At which pressure does the density of Al4SbAsN2 (P3m1) reach 4.755 g/cm³, within 0.040 g/cm³? Calculations with PBEsol in VASP answer this. At settings other than 0, 5, 10, 15 and 20 GPa, no runs can be done.

With 0 GPa as the starting point, the value is 4.355 g/cm³.
Next is 10 GPa, chosen because pressure raises the density and the value so far is too low. It gives 4.776 g/cm³.
The target of 4.755 g/cm³ is met within the tolerance, and the search is complete after two runs.
For exactly 4.755 g/cm³, interpolation gives about 9.50 GPa.